The aim is the pressure at which AuSbO2 (R-3m) has a volume per atom of 16.579 Å³, within 0.070 Å³. Runs with PBEsol in VASP are used to find it. Runs are available only at 0, 2.5, 5 and 10 GPa.

The search starts at 0 GPa, which gives 17.020 Å³.
It is known that pressure lowers the volume per atom. The value so far being too high, 2.5 GPa was chosen next and gave 16.623 Å³.
The value is close enough to the target, so no further run is needed. The search took two runs.